## Search among crystals of space group Cm that contain ruthenium for a target density

Which of 8 crystals of space group Cm that contain ruthenium has a density of 6.67 g/cm³, within 0.09 g/cm³? To answer this, PBEsol calculations in GPAW 26.7.0 were run for one candidate at a time. The table below gives the known mean atomic mass of every candidate.

| candidate | mean atomic mass (u) |
|---|---|
| Al5Ru3Mo3 | 66.0 |
| CoNiPdRuSi8 | 45.8 |
| Co2NiRuSi8 | 41.9 |
| Al4Ru3 | 58.7 |
| CoNiRu2 | 79.9 |
| Co2NiRu2Si10 | 44.0 |
| CoNiRu2Si8 | 45.4 |
| LaTi2RuO6 | 43.2 |

The search drew on earlier results for crystals of space group Cm that contain ruthenium, in which a higher mean atomic mass mostly coincided with a higher density. The first calculation, for Co2NiRuSi8, returned 5.25 g/cm³. The result lay below the target. The next candidate, CoNiPdRuSi8, had a higher mean atomic mass (45.8 u) and gave 5.42 g/cm³. Since the value fell short of the target, Al4Ru3 was chosen for its higher mean atomic mass of 58.7 u. Its result was 6.68 g/cm³. The search ended with Al4Ru3, which gave 6.68 g/cm³ and met the target.